We want to find the strain along [1-100] under uniaxial stress at which TiCoNiSi6 (P3m1) has a volume per atom of 14.277 Å³, give or take 0.006 Å³. To do so, we run calculations with SevenNet-0 in SevenNet 0.13.0. Only the following settings can be computed: -2, -1, 0, +1 and +2 %.

The search opens at +1 %, with a result of 14.248 Å³. With the current result too low, physics offers a clear hint: stretching a crystal usually gives it more volume. Following that hint, the search moves to +2 %, which gives 14.274 Å³. This is close enough to the target of 14.277 Å³, so the search stops after two runs.